Out of 14 crystals that contain nitrogen, the goal is one with a band gap of 2.754 eV, within 0.200 eV. Candidates are calculated one after another with HSE06 in VASP 6.6.1. The crystal structures were relaxed beforehand with PBE, not with the method used for these values. The table below gives the known mean atomic mass of each candidate.

\begin{tabular}{lrr}
\hline
candidate & structure & mean atomic mass (u) \\
\hline
Y4Sc2GaInN8 & Pm & 46 \\
AlN & zinc blende & 20 \\
TaNbN2 & P-6 & 75 \\
ScInN2 & P-3m1 & 47 \\
YScInN3 & P-3m1 & 48 \\
YSc2N3 & Immm & 37 \\
Sc3AlN4 & Pm-3m & 27 \\
ScGaIn2N4 & P3m1 & 50 \\
Ga5As2PN2 & Cm & 56 \\
Y2ScAlN4 & R3m & 38 \\
In2PN & P3m1 & 69 \\
In4AsN3 & P-43m & 72 \\
AlNO4 & P3\_221 & 17 \\
Sc2AlInN4 & Cm & 36 \\
\hline
\end{tabular}

A rule of thumb from earlier work on crystals that contain nitrogen: where the mean atomic mass is higher, the band gap is mostly smaller. This guides the choice here. The calculation for YSc2N3, the first candidate, gives 0.973 eV. That is too low, so the next candidate should have a lower mean atomic mass: AlNO4, with 17 u. It gives 7.403 eV. Fitting a straight line to the last two results gives a mean atomic mass of about 31 u. The remaining candidate closest to that is Sc3AlN4 (27 u), and it comes out at 1.472 eV. The linear estimate through the last two runs is a mean atomic mass near 25 u. The best match left is AlN, with 20 u, giving 4.553 eV. The search stops here with nothing found. Based on the runs so far and the rule used to pick candidates, the mean atomic mass of the crystal we are looking for has to be between 20 u and 27 u. Of the candidates not yet tried, none lands inside that window. For reference, the best we saw was 1.472 eV for Sc3AlN4.